# Reaching a set Fermi velocity in ZnGa2Ni (P-3m1) by adjusting the pressure

Which pressure brings the Fermi velocity of ZnGa2Ni (P-3m1) to 8.18 ×10⁵ m/s, give or take 0.02 ×10⁵ m/s? The answer comes from PBEsol calculations in the unnamed plane-wave code. Results are available for 0, 2, 4 and 6 GPa, and nowhere in between.

First, at 4 GPa: 8.30 ×10⁵ m/s. This is too high, and one run does not show which way to go, so a second run follows at 0 GPa. It gives 8.06 ×10⁵ m/s.

Following a straight line through the last two points, the target should be reached near 2.0 GPa. At 2 GPa, the closest available setting, the result is 8.18 ×10⁵ m/s. That result is close enough to 8.18 ×10⁵ m/s, and the search stops after three runs.

In the order in which they were made, the runs described above are as follows.

| pressure (GPa) | mean Fermi velocity (×10⁵ m/s) |
|---|---|
| 4 | 8.30 |
| 0 | 8.06 |
| 2 | 8.18 |